Goal: an in-plane stress of 1.50 GPa for Ni7PdSiGe7 (Pm), within 0.30 GPa, by tuning the biaxial strain in the (001) plane. Calculations: PBE in VASP 6.6.1. I can only run the calculations at -1.6, -0.8, +0.8 and +1.6 %.

I started at −1.6 % and got −3.60 GPa. So far the result is too low. I know that more stretching needs more tensile stress, so the next setting to try was −0.8 %. It gave −1.79 GPa. The last two runs, joined by a straight line, point to about +0.65 %. The closest I can take is +0.8 %, which gives 1.64 GPa. This is within tolerance, so the search ends after three runs.